# The volume per atom of AlFeBi2O6 (R3) as a function of biaxial strain in the (0001) plane

At which biaxial strain in the (0001) plane does the volume per atom of AlFeBi2O6 (R3) reach 11.794 Å³, within 0.040 Å³? This is answered by calculations with PET-OMat-S in UPET. Calculations are available only at the following settings: -2, -1, 0, +1 and +2 %.

We begin at +2 %, which yields 12.513 Å³. The value so far is too high. Since stretching a crystal usually gives it more volume, the next setting is 0 %, which gives 12.138 Å³.

A straight line through the last two points puts the target near -1.8 %. We run at -2 %, the nearest available setting, and obtain 11.801 Å³. This meets the target of 11.794 Å³ within the tolerance. The search is complete.